Finding a target maximum zone-centre phonon frequency without LO shift among crystals of three elements

We search 12 crystals of three elements for a maximum zone-centre phonon frequency without LO shift of 268.3 cm⁻¹, within 20.0 cm⁻¹, running PBEsol in the unnamed code on a single candidate at each step.

The table below collects the volume per atom of the candidates from earlier calculations.

```
candidate  structure  volume per atom (Å³)
LiAlGe        I4_1md                 20.34
Y3Sc4N7         C2/m                 12.54
Sc6GaN7         C2/m                 10.92
Ta2NbGe3       P-3m1                 17.56
GaCuO2        Pna2_1                 11.66
Zr2TiIn       P4/mmm                 20.64
Al2CoCu         Cmme                 12.12
NbAlC2         P-6m2                 10.60
MgZn4O5        I-4m2                 11.79
NbVN2           P3m1                 11.60
Ta2Si3Ge        Amm2                 14.77
InCuAu2       P4/mmm                 16.59
```

For crystals of three elements, earlier results indicate that the volume per atom and the maximum zone-centre phonon frequency without LO shift mostly move in opposite directions. The search therefore picks candidates by their volume per atom.

The search begins with Y3Sc4N7. Its maximum zone-centre phonon frequency without LO shift comes out at 609.3 cm⁻¹.

Too high, so we turn to LiAlGe, whose volume per atom of 20.34 Å³ is larger. It gives 385.4 cm⁻¹.

The result lies above the target. We move to a larger volume per atom and take Zr2TiIn (20.64 Å³), which yields 253.3 cm⁻¹.

The search therefore ends with this crystal as the one sought.